# Dependence of the density of Mg2ZnO3 (Immm) on biaxial strain in the (010) plane

The biaxial strain in the (010) plane at which Mg2ZnO3 (Immm) attains a density of 4.571 g/cm³, within 0.010 g/cm³, is sought through calculations with revPBE in SIESTA. Results are available solely for -2, -1, 0, +1 and +2 %.

The search starts at 0 %, with 4.448 g/cm³. The result is too low, and because stretching a crystal usually lowers its density, the correction points toward -1 %. The run there gives 4.506 g/cm³.

A straight line through the last two runs reaches the target at about -2.1 %, and the nearest available setting, -2 %, gives 4.565 g/cm³. This meets the target within the tolerance and concludes the search.